Finding the biaxial strain in the (0001) plane that gives ZnS (wurtzite) the wanted Poisson's ratio

At which biaxial strain in the (0001) plane does the Poisson's ratio of ZnS (wurtzite) reach 0.284, within 0.001? I ran PBEsol calculations in Quantum ESPRESSO 7.5 to find out. Calculations were possible at 0, +1, +2 and +3 %, and at no other settings.

First run at +2 %: 0.295. That's too high, and one run doesn't show which way to go, so the next is at +3 %. It gives 0.284. That is within the tolerance, so the search stops here.